Objective: a Young's modulus of 144 GPa ± 10 GPa among 12 crystals that contain niobium. Method: PET-MAD-S 1.6 in UPET 0.3.1, one candidate per run.

Table of formation energies for all candidates, taken from earlier calculations:

```json
[
  {"candidate": "Hf7Nb2 (P-6m2)", "formation energy (eV/atom)": 0.065},
  {"candidate": "Nb4WMo3 (I4/mmm)", "formation energy (eV/atom)": -0.068},
  {"candidate": "TaNbC2 (Cm)", "formation energy (eV/atom)": -0.719},
  {"candidate": "TaNb6C7 (P-6m2)", "formation energy (eV/atom)": -0.338},
  {"candidate": "Nb5MoN6 (P-31m)", "formation energy (eV/atom)": -1.057},
  {"candidate": "NbVMoSi6 (P2)", "formation energy (eV/atom)": -0.455},
  {"candidate": "ZrNb3N4 (C2/m)", "formation energy (eV/atom)": -1.363},
  {"candidate": "TaNb2VN4 (P3m1)", "formation energy (eV/atom)": -1.337},
  {"candidate": "Hf2NbCN2 (Imm2)", "formation energy (eV/atom)": -1.498},
  {"candidate": "Nb8C3N5 (Pmmm)", "formation energy (eV/atom)": -0.996},
  {"candidate": "NbWSi4 (C2/m)", "formation energy (eV/atom)": -0.382},
  {"candidate": "SrTa2NbC6 (Cm)", "formation energy (eV/atom)": -0.036}
]
```

Among crystals that contain niobium, a higher formation energy has mostly gone with a lower Young's modulus in earlier results, and the search uses this to choose the next candidate.

First candidate: Hf2NbCN2. Calculated Young's modulus: 335 GPa.

Since the result is above target, TaNbC2 is chosen for its higher formation energy of -0.719 eV/atom. It gives 332 GPa.

The result is too high. Hf7Nb2, with a higher formation energy (0.065 eV/atom), follows and gives 138 GPa.

This crystal meets the target, and no further candidates need to be checked.